My question here is simple: what biaxial strain in the (001) plane brings the strain normal to the plane of MgS (rock salt) to 1.33 %, give or take 0.20 %? To find out, I ran PBEsol calculations in VASP. Only the following settings could be computed: -3, -1.5, +1.5 and +3 %.

My first run, at −3 %, gives 1.70 %.

So far the value was too high. It is well established that a crystal that is stretched in a plane usually gets thinner across it, so the next setting to try was −1.5 %, and it gave 0.83 %. The search finishes without a match. The target of 1.33 % falls between the results for the neighbouring settings −3 % and −1.5 %, yet both miss it by more than the tolerance. I would pick −3 %, at 1.70 %, as the closest, and a straight line between the two results crosses the target at roughly −2.4 %.